The question is which of 9 sheets that contain iron reaches a maximum atomic spin moment of 3.040 μB, within 0.050 μB. We answer it by calculating one candidate after the other with PBE in FLEUR. Before these calculations, the structures were relaxed with a different method, PBEsol. Earlier calculations give the following values of density of states near the Fermi level for the candidates.

```json
[
  {"candidate": "Fe2BiCl", "DOS within 0.2 eV of the Fermi level (states/eV per atom)": 0.46},
  {"candidate": "FeNiBr4", "DOS within 0.2 eV of the Fermi level (states/eV per atom)": 0.66},
  {"candidate": "FeBrCl", "DOS within 0.2 eV of the Fermi level (states/eV per atom)": 0.76},
  {"candidate": "Mn2FeO6", "DOS within 0.2 eV of the Fermi level (states/eV per atom)": 0.54},
  {"candidate": "Zn2FeO6", "DOS within 0.2 eV of the Fermi level (states/eV per atom)": 0.53},
  {"candidate": "Fe2AsCl", "DOS within 0.2 eV of the Fermi level (states/eV per atom)": 0.46},
  {"candidate": "FeCl2", "DOS within 0.2 eV of the Fermi level (states/eV per atom)": 0.71},
  {"candidate": "V2FeO6", "DOS within 0.2 eV of the Fermi level (states/eV per atom)": 0.65},
  {"candidate": "FeCoO4", "DOS within 0.2 eV of the Fermi level (states/eV per atom)": 0.56}
]
```

To choose the next candidate, we use a trend seen in earlier results for sheets that contain iron: where the density of states near the Fermi level is higher, the maximum atomic spin moment is mostly larger as well. Our first candidate, FeNiBr4, has a maximum atomic spin moment of 3.514 μB. This is too high, so we turn to a crystal with a lower density of states near the Fermi level: Mn2FeO6, whose density of states near the Fermi level is 0.54 states/eV per atom. It gives 2.647 μB. The last two results, joined by a straight line, reach the target at a density of states near the Fermi level of roughly 0.59 states/eV per atom. FeCoO4, with 0.56 states/eV per atom, is the nearest candidate left, and its result is 1.957 μB. The result for FeCoO4 moved away from the target, against the rule of thumb, so the density of states near the Fermi level is not all that counts. We continue the search. We fall short of the target, so the next candidate is V2FeO6, with a higher density of states near the Fermi level of 0.65 states/eV per atom. Its result is 3.065 μB. This crystal meets the requirement, which completes the search.